Finding a crystal with a chosen electronic permittivity among crystals that contain oxygen

Candidates are calculated one after another until one has an electronic permittivity of 5.59, within 0.10. The pool holds 15 crystals that contain oxygen. The method is r2SCAN+D4 in the unnamed code. Earlier calculations provide the minimum direct gap for all candidates. The table gives them.

```
candidate	minimum direct gap (eV)
Li2O (antifluorite)	6.3
SrSiO3 (cubic perovskite)	4.6
ZnO2 (Pa-3)	3.0
MgGaInO4 (Imma)	3.0
Ca2SiO4 (I4/mmm)	5.7
Ga4CN2O (I-42m)	2.1
Ca2CdO3 (P-3m1)	3.3
MgSiO3 (Cmcm)	6.1
BiO2 (C2/c)	1.7
Al4CN2O (I-42m)	3.0
AlAgO2 (R-3m)	3.4
SrCu2O2 (I4_1/amd)	2.1
La4TeSO4 (Cmmm)	2.9
La2O3 (P-3m1)	4.3
KClO3 (P2_1/m)	5.9
```

This search draws on earlier results for crystals that contain oxygen. In those, the electronic permittivity was mostly lower when the minimum direct gap was larger. The next candidate is chosen accordingly.

First, Li2O is calculated. It gives 2.73. The result falls short. Next comes La4TeSO4, with a smaller minimum direct gap of 2.9 eV. The calculation gives 5.67. This is the crystal sought. The search stops after two runs.